The study seeks the share of Te replaced by S at which WMoTe4 (P-6m2) has a density of 8.283 g/cm³, within 0.100 g/cm³. We run rVV10 in the unnamed code to find it. Runs are available at 0, 25, 50, 75 and 100 % and at no other setting.

A first calculation at 100 % gives 6.081 g/cm³.

With the first run at an end setting already too low, the search continues in the one direction left open. It tries 50 % and obtains 7.510 g/cm³.

From the last two runs, a linear estimate puts the target at about 23 %. The run at 25 %, the nearest available setting, returns 7.904 g/cm³.

Drawing a straight line through the last two results places the target near 1 %. We take 0 %, the nearest setting we can use, and obtain 8.220 g/cm³.

This is within the tolerance, so the search ends.